This section determines the pressure that brings the basal-plane Drude plasma energy of OsO2 (rutile) to 3.523 eV, to within 0.007 eV, using PBEsol as implemented in VASP 6.6.1. Calculations are available only at the settings 0, 5, 10 and 15 GPa.

The search begins at 10 GPa, where the result is 3.580 eV.

This is too high. A single run does not show which way the setting should move, so a second run is made at 15 GPa. It gives 3.622 eV.

A linear estimate from the last two results places the target near 3.2 GPa. The closest setting that can be used is 5 GPa, and it yields 3.520 eV.

The result falls within the tolerance, which ends the search after three runs.

Each run mentioned above appears in the table below, listed in the order of its calculation.

```
pressure (GPa),basal-plane Drude plasma energy (eV)
10,3.580
15,3.622
5,3.520
```